Which of 8 crystals that contain antimony has an effective hole mass of 0.338 mₑ, within 0.008 mₑ? To answer this, candidates are calculated one after another with vdW-DF-cx in SIESTA. The crystal structures had been relaxed with PBE before these calculations. The table below lists the band gap of every candidate, taken from earlier calculations.

| candidate | structure | band gap (eV) |
|---|---|---|
| Al7Sb4P3 | C2 | 1.164 |
| Al7Sb2As2P3 | P1 | 1.285 |
| GaAlSb2 | Cm | 0.477 |
| Al7Sb3AsP3 | P1 | 1.196 |
| Al4SbAs2P | Amm2 | 0.749 |
| Al4InSb5 | Imm2 | 0.875 |
| Sr4AlSbO8 | C2/m | 2.321 |
| Al7SbAs3P3 | P1 | 1.353 |

For crystals that contain antimony, earlier results show that a larger band gap mostly goes with a larger effective hole mass, and the choice of candidates followed this trend.

Starting with Al7Sb2As2P3, the calculated effective hole mass is 0.320 mₑ. Since the value is too low, the next candidate is Al7SbAs3P3, with a larger band gap of 1.353 eV. Its result is 0.337 mₑ. This crystal meets the target within the tolerance, which ended the search after two runs.